**Search for the biaxial strain in the (0001) plane that gives MgZnO2 (P3m1) a target volume per atom**

At which biaxial strain in the (0001) plane does MgZnO2 (P3m1) have a volume per atom of 12.45 Å³? A deviation of up to 0.01 Å³ is accepted. The search uses MACE-MPA-0 calculations run in MACE 0.3.16. The set of accessible settings is limited to -0.8, 0, +0.8 and +1.6 %.

The search starts at 0 %. The result is 12.27 Å³. The last result was too low. It follows from physics that stretching a crystal usually gives it more volume. The search accordingly proceeds to +1.6 %. The run gives 12.45 Å³. The tolerance is met. The search concludes with two runs in total.